We want to find the biaxial strain in the (010) plane at which Ga2O3 (C2/m) has a mean nearest-neighbour distance of 1.8847 Å, give or take 0.0005 Å. To get there we run GFN1-xTB calculations in tblite. The list of possible settings is short: 0, +0.5, +1 and +1.5 %. Nothing outside that list can be run.

At 0 %, our first calculation comes out at 1.8814 Å. The value so far is too low. We know that stretching a crystal usually moves its atoms apart, so the next setting should be on the side this points to. That is +0.5 %, and it gives 1.8849 Å.

This is close enough to 1.8847 Å, and we can stop after two runs. Interpolating between the runs, the value of exactly 1.8847 Å would sit at about +0.471 %.